The share of Ge replaced by Si at which HfGe2N4 (R3m) attains a prescribed density

We search for the share of Ge replaced by Si that gives HfGe2N4 (R3m) a density of 7.5 g/cm³ within 0.1 g/cm³. The density is calculated with PBEsol in VASP 6.6.1. Only the settings 0, 25, 50, 75 and 100 % are available for calculation.

Starting at 75 %, the result is 7.2 g/cm³. This value is too low. One run does not show which way to move, so a second run is made at 100 %. It gives 6.9 g/cm³. From a straight line through the last two results, the target lies at about 50 %. The next run is at 50 % and gives 7.5 g/cm³. This result matches the target of 7.5 g/cm³ within the tolerance. The search ends here, after three runs.